## Tuning the strain normal to the plane of BaSrRu2O6 (Imm2) through the biaxial strain in the (010) plane

To find the biaxial strain in the (010) plane at which BaSrRu2O6 (Imm2) attains a strain normal to the plane of −0.57 %, within 0.10 %, we performed a series of MACE-MPA-0 calculations with MACE 0.3.16. Since runs are possible only at -1, -0.5, +0.5 and +1 %, the answer is restricted to these values.

We began at −1 %, where the calculation yields 1.13 %.

It is known that a crystal that is stretched in a plane usually gets thinner across it. As the current result was too high, this pointed to +0.5 % as the next setting, and the run there gave −0.52 %. This value lies within the tolerance, so the search was complete after two runs.